Which of 8 crystals of space group I4mm that contain oxygen has a minimum direct gap of 3.492 eV, within 0.100 eV? The minimum direct gap is calculated with G0W0@PBE in VASP, one candidate at a time. Geometries come from a prior relaxation with PBE.

Each candidate's mean atomic mass is known beforehand and listed below.

```
candidate  mean atomic mass (u)
ScBiTeO2                   82.7
BaLaGaO4                   58.6
SrTi2PbO6                  48.7
BaTi2PbO6                  53.6
ScBiSeO2                   73.0
BaCaTi2O6                  36.9
CaYGaO4                    37.5
Ti2GePbO6                  47.2
```

Among crystals of space group I4mm that contain oxygen, those with a higher mean atomic mass have mostly had a smaller minimum direct gap in earlier results, and the choice of candidates follows this.

The search starts with Ti2GePbO6, whose minimum direct gap comes out as 3.716 eV. This is too high, so a crystal with a higher mean atomic mass comes next: SrTi2PbO6, with 48.7 u. It gives 3.517 eV. With 3.517 eV, SrTi2PbO6 meets the target. The search took two runs.